The band gap of AlN (wurtzite) is to be brought to 5.698 eV, within 0.010 eV, by adjusting the biaxial strain in the (11-20) plane. Each run is a G0W0@PBE calculation in VASP. Before these calculations, the structures were relaxed with PBEsol. The available runs are limited to the settings 0, +0.8, +1.6 and +2.4 %.

At 0 %, the starting point, the result is 5.785 eV. At the extreme setting used first, the value was too high. This leaves only the settings on one side to be tried. The run at +0.8 % gives 5.699 eV. That result lies within the tolerance, and the search is complete.